Question: at which biaxial strain in the (001) plane does the volume per atom of KTaO3 (cubic perovskite) reach 12.746 Å³, within 0.050 Å³? Calculations with CHGNet 0.3.0 in the chgnet package answer it. Settings are limited to -3.6, -2.4, -1.2 and 0 %.

At -3.6 %, the first run gives 12.365 Å³.

Because stretching a crystal usually gives it more volume, a value that is too low points to -2.4 % as the next setting. It gives 12.597 Å³.

A straight line through the two latest runs hits the target at about -1.6 %. At -1.2 %, the nearest available setting, the result is 12.832 Å³.

Between the neighbouring settings -2.4 % and -1.2 % the result crosses the target 12.746 Å³, yet both miss the tolerance. -1.2 % is the closest, at 12.832 Å³, and a straight line between the two results meets the target at roughly -1.6 %.